**Locating a prescribed volume per atom among crystals of four elements**

The task is to identify, among 12 crystals of four elements, one with a volume per atom of 23.829 Å³ within 0.500 Å³. Calculations with PBEsol in GPAW are carried out for one candidate at a time. The search can draw on the mean atomic mass, which is known for each candidate and listed below.

```
candidate	mean atomic mass (u)
MgZnHg2Se4 (Pmm2)	100.84
PtPbTeS (R3m)	140.49
AlGa3In2Sb6 (C222)	99.70
CaGaGeH (P3m1)	45.86
Zr6AlSiC4 (P-6m2)	54.20
Zn4TeSeS2 (P-4m2)	66.53
Cs2PdPt2Se4 (Fmmm)	119.81
Y4BiAsO4 (C2/m)	70.35
Ba2Hf2P3I3 (P-6m2)	110.53
AlGaIn2As4 (Pmm2)	78.25
TiPtSiGe (P2_1)	85.92
GeSnSeS3 (Ima2)	61.08
```

The choice among the candidates draws on earlier results for crystals of four elements, in which those with a higher mean atomic mass mostly also have a larger volume per atom. The first candidate is GeSnSeS3, whose volume per atom comes out as 22.021 Å³. Because the result is too low, a candidate with a higher mean atomic mass followed, namely Zn4TeSeS2 with 66.53 u. The calculated value is 21.964 Å³. The result for Zn4TeSeS2 did not follow the rule of thumb and moved away from the target. The mean atomic mass is therefore not the sole determinant, and the search continues. Since the value falls short of the target, the next candidate was chosen with a higher mean atomic mass. This is Y4BiAsO4, at 70.35 u, and the result was 18.579 Å³. Against expectation, the value for Y4BiAsO4 lies further from the target, so the mean atomic mass cannot account for everything. The search is continued nonetheless. Since the value falls short of the target, the next candidate was chosen with a higher mean atomic mass. This is MgZnHg2Se4, at 100.84 u, and the result was 26.543 Å³. From a linear estimate through the last two points, a mean atomic mass of about 90.45 u is expected to meet the target. TiPtSiGe, with 85.92 u, lies closest, and it gave 15.697 Å³. A linear estimate from the last two results suggests a mean atomic mass of roughly 97.11 u. The closest remaining candidate is AlGa3In2Sb6, with 99.70 u, whose calculation yielded 23.985 Å³. This crystal meets the requirement, and the search is accordingly closed.